The question here is at which strain along [100] under uniaxial stress the volume per atom of SiC3 (Imm2) reaches 8.464 Å³, to within 0.008 Å³. We answer it with GFN1-xTB calculations in tblite. Runs were not possible at arbitrary settings. We could use 0, +1, +2 and +3 % and no others.

At +3 %, the starting point, the calculation yields 8.518 Å³. The result so far is too high. Since stretching a crystal usually gives it more volume, the next setting should lie on the side that corrects this, so we ran +2 %, which gave 8.463 Å³. The value is within the tolerance, which completes the search after two runs. If we interpolate between the runs, the setting for exactly 8.464 Å³ comes out at about +2.02 %.